Adjusting pressure to reach a specified volume per atom in La2YAl3O9 (Cmmm)

At which pressure does the volume per atom of La2YAl3O9 (Cmmm) reach 10.181 Å³, within 0.030 Å³? Calculations with PBEsol in VASP 6.6.1 are used to find it. No settings other than 0, 3, 6 and 12 GPa can be run.

Starting at 0 GPa gives 10.464 Å³. Because pressure lowers the volume per atom, a value that is too high calls for a move toward 3 GPa. That run gives 10.321 Å³. From the last two runs, a linear estimate gives roughly 5.9 GPa. The closest setting that can be used is 6 GPa. It yields 10.187 Å³. This matches the target within tolerance. Three runs in total.